Matching a target lattice parameter a within crystals of space group Pm-3m that contain oxygen

This entry records a search among 11 crystals of space group Pm-3m that contain oxygen for a lattice parameter a of 4.4711 Å, within 0.0300 Å. I run SevenNet-l3i5 in SevenNet 0.13.0 for one candidate at a time.

The mean atomic mass is already known for every candidate and is listed below.

```
candidate  mean atomic mass (u)
Zr3SnO8                    43.4
CeZr3O8                    45.1
MgSc3O                     35.0
Ca3SnO                     51.0
La3YO                     104.3
Zn3CdO4                    46.6
Sr3SnO                     79.5
Mg3SnO                     41.5
MgCd3O4                    53.2
La3ZrO                    104.8
Sc3ZnO                     43.2
```

I rely on a trend seen in earlier results for crystals of space group Pm-3m that contain oxygen: those with a higher mean atomic mass mostly have a larger lattice parameter a.

The first run, on MgCd3O4, gives 4.6924 Å. To bring the value down I go to a lower mean atomic mass: MgSc3O at 35.0 u gives 4.4850 Å. I stopped here, since this crystal fits the target of 4.4711 Å.